Finding the biaxial strain in the (100) plane at which BeO (P4_2/mnm) reaches a target minimum direct gap

The biaxial strain in the (100) plane is sought at which the minimum direct gap of BeO (P4_2/mnm) reaches 8.00 eV, within 0.02 eV. This is answered by calculations with SCAN in VASP. Available settings: 0, +1, +2 and +3 %. No other settings can be run.

The starting point is 0 %. There, 8.14 eV is found.

Too high a value was returned by the first run. That run had been made at an extreme setting. For this reason the remaining candidates all lie on one side, and +1 % is taken next. The result is 8.01 eV.

This lies within the tolerance of the target. The search is finished after two runs.